**Locating a target maximum atomic spin moment within a set of crystals of space group R-3m that contain molybdenum**

We sought which of 9 crystals of space group R-3m that contain molybdenum has a maximum atomic spin moment of 1.8 μB, within 0.1 μB, calculating the maximum atomic spin moment one candidate at a time with PBE in VASP.

The following table collects the mean nearest-neighbour distances of the candidates, which are known from earlier calculations.

\begin{tabular}{lr}
\hline
candidate & mean nearest-neighbour distance (Å) \\
\hline
MoSn3S8 & 2.5112 \\
CrMoC2 & 2.1059 \\
FeMo3 & 2.6625 \\
MnMo3 & 2.6671 \\
CrMoN2 & 2.0964 \\
FeMo & 2.6620 \\
CoMo3 & 2.6696 \\
Cr4MoN5 & 2.0787 \\
MnMo & 2.6470 \\
\hline
\end{tabular}

Since earlier results for crystals of space group R-3m that contain molybdenum show that a larger mean nearest-neighbour distance mostly goes with a smaller maximum atomic spin moment, the candidates are chosen with this in mind. Calculated first, Cr4MoN5 has a maximum atomic spin moment of 2.6 μB. Being too high, this led us to a candidate with a larger mean nearest-neighbour distance, namely MoSn3S8 (2.5112 Å), for which the calculation gives 1.3 μB. Being too low, this led us to a candidate with a smaller mean nearest-neighbour distance, namely CrMoC2 (2.1059 Å), for which the calculation gives 1.8 μB. With this result, the search has found the crystal it was looking for, after three runs.